**Searching among crystals of space group P2/m for a chosen volume per atom**

We search 11 crystals of space group P2/m for one with a volume per atom of 29.99 Å³, give or take 0.60 Å³, running rev-vdW-DF2 in CP2K for one candidate at a time. The table below gives the mean atomic mass, known in advance, for each candidate.

| candidate | mean atomic mass (u) |
|---|---|
| Sn4Te2SeS | 105.13 |
| Ti2NbMoN4 | 42.58 |
| ZrPtS4 | 69.09 |
| TaPtS4 | 84.05 |
| ScTaBi2Cl2 | 119.13 |
| ZrTi2NbN4 | 41.99 |
| ZrPtSe2S2 | 84.73 |
| HfPtS4 | 83.64 |
| TiPtS4 | 61.86 |
| HfPtSe2S2 | 99.27 |
| ScTaSb2Cl2 | 90.05 |

The choice follows a trend from earlier results: in crystals of space group P2/m, the mean atomic mass and volume per atom mostly rise together, so a higher mean atomic mass points to a larger volume per atom.

1. We start with TaPtS4 and get 19.62 Å³.
2. We need a higher value and turn to Sn4Te2SeS, with a higher mean atomic mass of 105.13 u. It returns 30.17 Å³.

This is the crystal we want, and the search ends.